This section searches 11 mercury-doped crystals for a crystal with a substitution energy of 0.64 eV, to within 0.10 eV. Each candidate in turn is calculated in SevenNet with SevenNet-l3i5. The table that follows lists the distance to the site's neighbours of each candidate, taken from earlier calculations.

\begin{tabular}{lrrr}
\hline
candidate & crystal structure & defect & mean distance to neighbours (Å) \\
\hline
GaInO3 & P6\_3/mmc & Hg-doped, cell of 40 atoms & 2.3224 \\
AlGaIn3P5 & R3m & Hg-doped, cell of 40 atoms & 2.5728 \\
NbAlRu2 & Heusler & Hg-doped, cell of 32 atoms & 2.7926 \\
CaCuP & P6\_3/mmc & Hg-doped, cell of 24 atoms & 2.5343 \\
Mg2Cd3Te5 & R3m & Hg-doped, cell of 30 atoms & 2.8777 \\
Li2CdPb & Heusler & Hg-doped, cell of 32 atoms & 2.9287 \\
Al2InN3 & P3m1 & Hg-doped, cell of 36 atoms & 2.2698 \\
AlGaInP3 & P3m1 & Hg-doped, cell of 36 atoms & 2.5571 \\
Al2In5AsP6 & Imm2 & Hg-doped, cell of 28 atoms & 2.5924 \\
MnCo2Si & Heusler & Hg-doped, cell of 32 atoms & 2.6011 \\
AlInAsP & R3m & Hg-doped, cell of 28 atoms & 2.5798 \\
\hline
\end{tabular}

Previous results for mercury-doped crystals indicate that a larger distance to the site's neighbours mostly comes with a lower substitution energy. Candidates are chosen with this in mind. Calculated first, Hg-doped Al2In5AsP6 has a substitution energy of 1.66 eV. Since the value exceeds the target, the search moves to Hg-doped NbAlRu2, whose distance to the site's neighbours of 2.7926 Å is larger. Its result is 2.98 eV. Here the rule of thumb fails, as the value for Hg-doped NbAlRu2 has moved away from the target. Other factors besides the distance to the site's neighbours must play a part, and further candidates are needed. With the last value too high, Hg-doped Li2CdPb is taken next, as its distance to the site's neighbours (2.9287 Å) is larger. The calculation yields −0.07 eV. Drawing a straight line through the last two points, one expects the target at a distance to the site's neighbours of roughly 2.8970 Å. The nearest remaining crystal is Hg-doped Mg2Cd3Te5, with 2.8777 Å, which yields 0.64 eV. Since this falls within the tolerance, the search is complete and this crystal is the answer.